### Finding the biaxial strain in the (10-10) plane that gives Zn2BeS3 (P3m1) a chosen c-axis lattice thermal conductivity at 300 K

Runs in UPET with PET-OMat-S+D3(BJ) are used to find the biaxial strain in the (10-10) plane at which the c-axis lattice thermal conductivity at 300 K of Zn2BeS3 (P3m1) comes to 13.37 W/(m K), to within 0.30 W/(m K). The available settings are 0, +1, +2 and +3 %, and no others.

At +1 %, the first calculation gives 17.65 W/(m K).

The value is above the target. With only one run the direction is unclear, so +3 % is tried next, giving 13.40 W/(m K). This lies close enough to the target of 13.37 W/(m K), and the search stops after two runs.